## Screening of crystals of space group Cm for a chosen band gap

To find which of 9 crystals of space group Cm has a band gap of 1.1 eV within 0.1 eV, I calculated the candidates one by one using GPAW at the MS2 level. The geometry of each crystal comes from a prior relaxation with PBE. The search draws on the known mean atomic mass of each candidate, given in this table.

```
candidate	mean atomic mass (u)
Ga4B3P7	38
Na2Bi2TeS3	86
SiSn	73
AlGa2InAs4	73
Ga5In3SbAsP6	67
Al3Ga2SbP4	47
Al2GaP3	36
Y2AlBN4	34
GaAlN2	31
```

Earlier results for crystals of space group Cm show that those with a higher mean atomic mass mostly have a smaller band gap, and I used this to guide the choice.

1. A first calculation for AlGa2InAs4 gave 0.4 eV.
2. The value was too low. Ga5In3SbAsP6 has a lower mean atomic mass (67 u) and gave 0.3 eV.
3. With Ga5In3SbAsP6, the value moved away from the target instead of toward it, so the mean atomic mass cannot be the only factor. To bring the value up, I chose Al3Ga2SbP4, whose mean atomic mass is lower at 47 u. Its result was 1.0 eV.

That places the crystal within the tolerance, and the search among the candidates ended there.